Aim: find the share of Te replaced by Se at which WTe2 (single layer) has a mean nearest-neighbour distance of 2.5579 Å, within 0.0080 Å. Calculations with r2SCAN in the unnamed code. Runs can be set up at 0, 16.7, 66.7, 83.3 and 100 %. Intermediate settings are not possible.

First run at 0 %: 2.7276 Å. The starting setting was the end of the available range, and its value was too high. The search can move in one direction only. Next: 16.7 %, giving 2.6433 Å.

Same direction, further: run at 66.7 %, giving 2.5781 Å. A straight line through the last two runs reaches the target at about 82 %. Nearest available setting 83.3 %: 2.5549 Å. That meets the target 2.5579 Å within tolerance. Search stopped after four runs.